The question is which of 15 crystals of space group P-4m2 reaches a band gap of 0.501 eV, to within 0.100 eV. Each candidate is calculated separately with mBJ, using VASP. The structures used here are not relaxed with the same method. They were relaxed earlier with r2SCAN.

Below, the candidates are listed together with their mean atomic mass, which is known beforehand.

\begin{tabular}{lr}
\hline
candidate & mean atomic mass (u) \\
\hline
Ti2CoIrSb2 & 98 \\
MgZnSe2 & 62 \\
In2SbAs & 107 \\
AlGaIn2As4 & 78 \\
AlGaIn2P4 & 56 \\
GaInSb2 & 107 \\
YNbO4 & 41 \\
LaTaO4 & 64 \\
ScNbO4 & 34 \\
In2SbP & 96 \\
AlGaIn2Sb4 & 102 \\
Al3CuAs2Se2 & 57 \\
Cd2TeSe & 108 \\
Al2SbAs & 63 \\
LuTaO4 & 70 \\
\hline
\end{tabular}

To decide which candidate to try, we use what is known about crystals of space group P-4m2. Earlier results show that those with a higher mean atomic mass mostly have a smaller band gap. First, Al3CuAs2Se2 is calculated. The result is a band gap of 1.581 eV. This is too high, so the next candidate should have a higher mean atomic mass. We take AlGaIn2As4, whose mean atomic mass is 78 u. It gives 1.169 eV. The value exceeds the target, so a crystal with a higher mean atomic mass comes next. For In2SbP, with 96 u, the result is 0.432 eV. This crystal meets the target of 0.501 eV within the tolerance. The search ends here, after three runs.